The question here is which of 12 crystals that contain gold has a density of 9.705 g/cm³, within 0.400 g/cm³, where the density is calculated with PBE in the unnamed plane-wave code one candidate at a time. Each candidate's mean atomic mass is known in advance, as shown in the following table.

```
candidate    structure  mean atomic mass (u)
CoAu       zinc blende                127.95
Cu6Au2H           Pmmm                 86.25
GaAuC2N2          Immm                 53.12
NaAu7            Fm-3m                175.22
AuBiCl4          F-43m                 91.29
CuAu            P6/mmm                130.26
Cs2Au           I4/mmm                154.26
KAu2H           P4/mmm                108.51
Sc3AuB        P6_3/mmc                 68.53
Ag5Au2Pt3           P1                151.85
AgAu2             Immm                167.27
Al2Au            Fm-3m                 83.64
```

For crystals that contain gold, earlier results suggest that the mean atomic mass and the density mostly rise together, so those with a higher mean atomic mass tend to have a higher density. This guides the choice.

The search begins with AgAu2, at 15.446 g/cm³.

That is too high, so a crystal with a lower mean atomic mass is next: KAu2H, whose mean atomic mass is 108.51 u. It gives 7.969 g/cm³.

From a straight line through the previous two points, the target should correspond to a mean atomic mass near 122.15 u. CoAu, with 127.95 u, is the closest candidate left and comes out at 9.523 g/cm³.

That matches the target of 9.705 g/cm³ closely enough, and this crystal is the one the search was after.